**Locating the share of As replaced by Sb at which Al3GaAs3P (Pm) attains a given density**

To establish the share of As replaced by Sb that gives Al3GaAs3P (Pm) a density of 4.288 g/cm³ (tolerance 0.020 g/cm³), a series of PET-OMAD-S calculations was performed with UPET. Runs are available at 0, 33.3, 66.7 and 100 % and at no other settings.

The first calculation, at 0 %, gave 3.800 g/cm³. An extreme setting was used for the first run, and its value fell short of the target. The remaining candidates therefore all lay to one side of it. Moving to 33.3 % gave 3.988 g/cm³. From a linear estimate through the last two runs, the target should be reached at roughly 86 %. At 100 %, the closest accessible setting, the value was 4.283 g/cm³. With this value inside the tolerance, the search was concluded.